# Selecting among crystals of space group R32 by band gap

We look for a crystal with a band gap of 5.56 eV, within 0.10 eV, among 13 crystals of space group R32. Candidates are calculated one at a time with PBE, using GPAW.

The table below lists the formation energy of every candidate, taken from earlier calculations.

```
candidate    formation energy (eV/atom)
InFeO3                          -1.3173
Nb3V3Ga2                        -0.1494
Zn5Pb                            0.1444
ZnSiO3                          -1.9658
AlInO3                          -2.1596
ScInO3                          -2.5069
Zr2CdHgS6                       -0.9835
MgGeO3                          -2.0536
VMo2N3                          -0.6171
Ba2Au3Sb3O8                     -0.9784
Au5Sn                           -0.0561
SiO2                            -2.6711
CrSbO3                          -1.3503
```

The selection is guided by a trend seen in earlier results for crystals of space group R32: a higher formation energy mostly comes with a smaller band gap.

We start with MgGeO3, which gives 2.74 eV. This is too low, so the next candidate has a lower formation energy: SiO2, whose formation energy is -2.6711 eV/atom. It gives 5.59 eV. This crystal meets the requirement, and the search ends here.